At which share of Ga replaced by In does the lattice parameter a of AlGa4AsP4 (Cm) reach 13.584 Å, within 0.040 Å? We answer this with LDA calculations in CP2K 2026.2. The search is limited to 0, 25, 50, 75 and 100 %. Runs at other settings are not possible.

First run: 75 %, giving 13.396 Å.

The result is below the target. A single run cannot tell the direction, so the next one is at 100 %. It gives 13.600 Å.

That matches 13.584 Å within the tolerance, and the search is done.